Here's a search for the strain along [010] under uniaxial stress at which AlIn2AsP2 (Imm2) has a band gap of 1.790 eV (tolerance 0.008 eV). All runs are HSE06@PBE, done in GPAW 26.7.0. Structural relaxation was done separately, with PBEsol, before any of these values were calculated. Only -3, -2, -1 and 0 % are available as settings for the runs, so intermediate values can't be checked directly.

The first setting tried is -2 %, which gives 1.769 eV.

Too low. With only one point it isn't clear which way to move, so I tried -1 % next and got 1.809 eV. No setting hits the target here. -2 % and -1 % are neighbours, and 1.790 eV lies between their results, but neither lands within the tolerance. The closest is -1 %, with 1.809 eV. A straight line between the two results reaches 1.790 eV at about -1.5 %.